Searching among oxygen vacancies for a crystal with a prescribed defect formation energy

The task is to identify, among 11 oxygen vacancies, a crystal whose defect formation energy equals 3.91 eV within 0.10 eV. Calculations are performed with PBEsol in VASP for one candidate at a time. For each candidate, the maximum shift of a host atom is already known from previous calculations, as the table shows.

| candidate | crystal structure | defect | max. shift of a host atom (Å) |
|---|---|---|---|
| WMoO6 | P4mm | O vacancy (next to 1 W), cell of 31 atoms | 0.404 |
| TaNbO5 | Pm | O vacancy (next to 2 Nb), cell of 27 atoms | 0.244 |
| AlGaIn2O4 | P-3m1 | O vacancy (3-fold site), cell of 31 atoms | 0.361 |
| Rb2WO4 | C2/m | O vacancy (site 2 of 3), cell of 27 atoms | 0.288 |
| ScInCu2O4 | P-3m1 | O vacancy (site 2 of 2), cell of 31 atoms | 0.321 |
| Al2SiO5 | Pnma | O vacancy (next to 1 Si), cell of 31 atoms | 0.253 |
| CaCdO2 | P4/mmm | O vacancy (next to 4 Ca and 2 Cd), cell of 31 atoms | 0.098 |
| ZnHgO2 | R3m | O vacancy (1-fold site), cell of 27 atoms | 0.417 |
| ZrHfNb2O8 | Pmm2 | O vacancy (site 4 of 6), cell of 23 atoms | 0.620 |
| ZnSiO3 | R32 | O vacancy (4-fold site), cell of 39 atoms | 0.616 |
| ZrHf2TiO8 | Pm | O vacancy (next to 3 Hf and 1 Zr), cell of 23 atoms | 0.088 |

Earlier results for oxygen vacancies show that those with a larger maximum shift of a host atom mostly have a lower defect formation energy, and this guides the choice of the next candidate.

The search starts with the O vacancy in TaNbO5, whose defect formation energy is calculated to be 4.93 eV. The result is above the target, so we continue with the O vacancy in ScInCu2O4, a candidate with a larger maximum shift of a host atom (0.321 Å), and obtain 3.96 eV. This crystal thus meets the target within the tolerance, which concludes the search after two runs.